Which of 11 crystals with the rock-salt structure has a minimum direct gap of 1.087 eV, within 0.200 eV? The minimum direct gap is calculated with GLLB-SC in GPAW 26.7.0, one candidate at a time. The atomic positions and cell shapes come from a prior relaxation at the r2SCAN level.

Each candidate's mean atomic mass is known from the outset and appears in the table below.

```
candidate,mean atomic mass (u)
SrSe,83
PbSe,143
MgS,28
AgCl,72
CsCl,84
CaS,36
GaN,42
NaF,21
MgO,20
BaTe,132
NaBr,51
```

Earlier results for crystals with the rock-salt structure show that those with a higher mean atomic mass mostly have a smaller minimum direct gap, and this guides the choice among the candidates. Beginning with MgS, the minimum direct gap is found to be 6.289 eV. With the value above the target, CsCl is chosen for its higher mean atomic mass of 84 u. Its result is 9.503 eV. Contrary to expectation, CsCl lies further from the target. The mean atomic mass alone does not decide the outcome, and the search goes on. With the value above the target, PbSe is chosen for its higher mean atomic mass of 143 u. Its result is 1.006 eV. This is the crystal the search was meant to find, and it took three runs to reach it.